For 14 crystals of three elements, the question is which one has a minimum direct gap of 3.94 eV, give or take 0.10 eV. The minimum direct gap of each candidate is calculated in turn with WC in Quantum ESPRESSO.

Earlier calculations give the formation energy for every candidate, as listed here.

```
candidate,formation energy (eV/atom)
PbTiO3 (cubic perovskite),-2.37
TiSnO3 (cubic perovskite),-2.29
LaAlP2 (P3m1),-0.61
AgNO3 (R3m),-0.25
VFeSb (half-Heusler),-0.24
Cd2TeSe (P-4m2),-0.44
Na2Cd3Te4 (P-43m),-0.49
Mg2ZnO3 (Immm),-2.31
LaScF6 (P-3m1),-3.95
CaMg2Sb2 (P-3m1),-0.74
LaAlO3 (R-3c),-3.40
MgHgSe2 (P3m1),-0.69
ScInO3 (R-3),-2.62
CsK2Bi (Heusler),-0.40
```

Guided by earlier results for crystals of three elements, the search assumes that a higher formation energy mostly means a smaller minimum direct gap.

Starting with Mg2ZnO3, the calculation gives 3.49 eV.

That is too low, so a crystal with a lower formation energy comes next: ScInO3, with -2.62 eV/atom. It gives 3.41 eV.

The result for ScInO3 moved away from the target, against the rule of thumb, so formation energy is not all that counts. The search goes on. Since the value is below the target, a candidate with a lower formation energy is chosen: LaAlO3, at -3.40 eV/atom. Its result is 3.98 eV.

With this result, the search has found its crystal.